The target is a volume per atom of 12.015 Å³ for SiGe3C4 (P-43m), with a tolerance of 0.008 Å³. The setting varied is the strain along [001] under uniaxial stress. Each run uses GFN1-xTB in tblite. Calculations could be carried out at -1, 0, +1 and +2 % and at no other settings.

Run one is at 0 %, with a result of 12.068 Å³. The value obtained so far is too high. Since stretching a crystal usually gives it more volume, the search moves to -1 %. This run gives 12.017 Å³. The result falls within the tolerance. In total, the search took two runs.